We ask at which strain along [0001] under uniaxial stress the uniaxial stress of TaMoN2 (P3m1) reaches -6.59 GPa, within 0.70 GPa, and answer this with calculations using PBEsol in VASP. Only the settings -1, -0.5, +0.5 and +1 % enter the calculations, so the answer must come from among them.

At +1 %, the first calculation yields 6.63 GPa. The current result is too high, and more stretching needs more tensile stress. The next run therefore uses -0.5 % and yields -3.32 GPa. A linear estimate places the target at about -0.99 %. Taking the nearest available setting, -1 %, we obtain -6.65 GPa. The value now falls within the tolerance, which ends the search after three runs.

For reference, the table below gives the full sequence of runs described so far.

```
strain (%)  uniaxial stress (GPa)
1                            6.63
-0.5                        -3.32
-1                          -6.65
```